# Finding the right strain along [11-20] under uniaxial stress for the density of ZrCo3B2 (P6/mmm)

We looked for the strain along [11-20] under uniaxial stress that brings the density of ZrCo3B2 (P6/mmm) to 7.970 g/cm³, with a tolerance of 0.005 g/cm³, using PET-OMAD-S in UPET 0.3.1. The calculations could be done at -1, 0, +1 and +2 % only.

The first run, at 0 %, gives 8.006 g/cm³. Since stretching a crystal usually lowers its density and our value was too high, it made sense to try +1 % next. That run gave 7.968 g/cm³.

This meets the target of 7.970 g/cm³ within the tolerance, which ends the search. Between the runs we made, exactly 7.970 g/cm³ should be reached near +0.95 %.